## Selecting from crystals of the CdI2 type by maximum zone-centre phonon frequency without LO shift

The aim is to find, among 12 crystals of the CdI2 type, a crystal whose maximum zone-centre phonon frequency without LO shift is within 10.0 cm⁻¹ of 107.8 cm⁻¹. Each candidate is calculated in turn with r2SCAN+rVV10 in VASP.

Previously calculated volumes per atom of the candidates are given in the table below.

| candidate | volume per atom (Å³) |
|---|---|
| PtTe2 | 25.0 |
| TiSe2 | 22.1 |
| PtO2 | 11.4 |
| PbI2 | 42.6 |
| NiTe2 | 22.7 |
| ZrSe2 | 25.7 |
| CuBr2 | 23.3 |
| VS2 | 17.1 |
| TaS2 | 19.5 |
| TaSe2 | 22.3 |
| MgI2 | 34.3 |
| TiS2 | 19.2 |

Previous results for crystals of the CdI2 type link a larger volume per atom mostly to a lower maximum zone-centre phonon frequency without LO shift, and the choice is based on this.

The search begins with ZrSe2, with a maximum zone-centre phonon frequency without LO shift of 251.6 cm⁻¹. Being too high, the result calls for a larger volume per atom. MgI2, with 34.3 Å³, gives 263.3 cm⁻¹. The result for MgI2 moved away from the target, against the rule of thumb, so the volume per atom is not all that counts. The search continues. Since the result is too high, we turn to a larger volume per atom and take PbI2 (42.6 Å³). It gives 113.7 cm⁻¹. PbI2 gives 113.7 cm⁻¹, which meets the target of 107.8 cm⁻¹ after three runs.